The aim was to find the biaxial strain in the (001) plane at which the strain normal to the plane of Mn3Co3Pt2 (P4mm) reached 1.0 %, within 0.3 %. Calculations with PBE in the unnamed code were used. Runs were possible only at -2, -1, +1 and +2 %.

The first run, at +2 %, gave −2.9 %. The value so far was too low. Since a crystal that is stretched in a plane usually gets thinner across it, the next run used +1 %, which gave −1.4 %. A straight line through the last two runs reached the target at about −0.6 %. The nearest available setting, −1 %, gave 1.2 %. As this lay within the tolerance, the search stopped here, having used three runs.

The runs were carried out in the following order.

| strain (%) | normal strain (%) |
|---|---|
| 2 | −2.9 |
| 1 | −1.4 |
| −1 | 1.2 |